### Search among crystals of space group P-6m2 that contain silver for a given Fermi velocity

This entry records a search among 9 crystals of space group P-6m2 that contain silver for one with a Fermi velocity of 4.332 ×10⁵ m/s, to within 0.300 ×10⁵ m/s. Candidates are calculated one after another using PBEsol in VASP. The mean atomic mass is already known for every candidate and is listed below.

\begin{tabular}{lr}
\hline
candidate & mean atomic mass (u) \\
\hline
NiAg3 & 95.6 \\
In2CuAg & 100.3 \\
Ag3Au & 130.1 \\
InAg2Sb & 113.1 \\
Cu2AgSb & 89.2 \\
Co3Ag & 71.2 \\
Co2CuAg & 72.3 \\
AgAu2Ge & 143.6 \\
Ag3Sb & 111.3 \\
\hline
\end{tabular}

In earlier work on crystals of space group P-6m2 that contain silver, crystals with a higher mean atomic mass have mostly shown a higher Fermi velocity. The next candidate is chosen with this in mind. For Ag3Au, the first candidate, the calculation gave 12.834 ×10⁵ m/s. The value lies above the target. The next calculation was for Co3Ag, which has a lower mean atomic mass (71.2 u), and the result was 2.890 ×10⁵ m/s. The straight line through the two latest results met the target at a mean atomic mass of about 79.7 u, and Co2CuAg, at 72.3 u, was the nearest candidate left. It gave 3.087 ×10⁵ m/s. As the value is too low, the search moved to a higher mean atomic mass, choosing Cu2AgSb (89.2 u). The calculation gave 8.526 ×10⁵ m/s. The search ends here without a match. On the results so far and the rule that guided the search, the wanted crystal should have a mean atomic mass between 72.3 u and 89.2 u, yet none of the untried candidates falls in that range. The closest result was that of Co2CuAg, at 3.087 ×10⁵ m/s.